For MoSi2 (I4/mmm), I want the shear strain between [001] and [110] that puts the mean nearest-neighbour distance at 2.57 Å, within 0.01 Å. The runs use rMS-RPBEl in VASP. I could only run the calculations at 0, +1.8, +3.6 and +5.4 %.

I start at +5.4 %, which gives 2.55 Å. The first run uses the setting at one end of the range and gives a value that is too low. Only settings on one side remain, so +1.8 % comes next. It gives 2.59 Å.

Drawing a straight line through the last two results, I expect the target at about +3.6 %. At +3.6 %, the nearest setting, I get 2.57 Å. This is within the tolerance, so I stopped after three runs.